### Selecting among crystals of space group Pm that contain carbon by density

The aim is to find, among 11 crystals of space group Pm that contain carbon, a crystal whose density comes to 5.7 g/cm³ within 0.3 g/cm³. The density of one candidate at a time is calculated with PET-OMat-S in UPET. For every candidate, the mean atomic mass is known in advance and is listed in the following table.

| candidate | mean atomic mass (u) |
|---|---|
| Zr2TaNbC2N2 | 63.54 |
| Zr3Hf3C2N4 | 74.10 |
| Ta4Nb3MoC6 | 83.61 |
| Si7C | 26.08 |
| Sn2CN4 | 43.64 |
| Ta2NbMoC3 | 83.83 |
| Ge3SnC4 | 48.08 |
| Si6GeC5 | 25.10 |
| HfTa2Mo3C6 | 75.03 |
| Si4GeSnC2 | 40.96 |
| HfTa2WMo2C6 | 82.35 |

Since earlier results for crystals of space group Pm that contain carbon show that those with a higher mean atomic mass mostly also have a higher density, the mean atomic mass served as a guide in choosing the next candidate.

A first calculation, for Si6GeC5, returns 3.3 g/cm³. Since the value lies below the target, the search moves to a higher mean atomic mass and takes Si4GeSnC2 (40.96 u), which yields 4.0 g/cm³. The last two results, joined by a straight line, point to a mean atomic mass of about 79.48 u. Since HfTa2WMo2C6 comes nearest among those left, with 82.35 u, it is calculated next and gives 12.4 g/cm³. Drawing a straight line through the two most recent results places the target near a mean atomic mass of 49.34 u. The nearest remaining candidate is Ge3SnC4 (48.08 u), which yields 5.8 g/cm³. That result matches the target of 5.7 g/cm³, so this crystal is the one that was sought.